### Biaxial strain in the (100) plane and the strain normal to the plane of AlGa4N5 (I-4m2)

We search for the biaxial strain in the (100) plane that brings the strain normal to the plane of AlGa4N5 (I-4m2) to -0.745 % within 0.080 %, using PBE in VASP 6.6.1. We can run calculations only at -1.5, -0.75, +0.75 and +1.5 %.

The first run, at -1.5 %, gives 0.827 %. The current result is too high, and a crystal that is stretched in a plane usually gets thinner across it. The search therefore tries -0.75 % next and obtains 0.400 %. The straight line through the two latest runs hits the target at about +1.26 %. We take +1.5 %, the nearest setting, and obtain -0.713 %. That result meets the tolerance, and the search ends after three runs.